Here the target is a volume per atom of 11.702 Å³ for ZrHfAl4C5 (R3m), within 0.030 Å³, and the quantity we vary is the biaxial strain in the (0001) plane. Calculations are done with SevenNet-l3i5 in SevenNet 0.13.0. Keep in mind that calculations are available only at -3, -2, -1 and 0 %, so the answer has to be one of these settings.

We start at 0 % and obtain 12.066 Å³. So far the result is too high. Recall that stretching a crystal usually gives it more volume. Following that, we try -1 % next and obtain 11.877 Å³. Fitting a straight line to the last two results suggests -1.9 %. Rounding to the nearest available setting, we run -2 % and get 11.686 Å³. This meets the target of 11.702 Å³ within the tolerance, so no further runs are needed.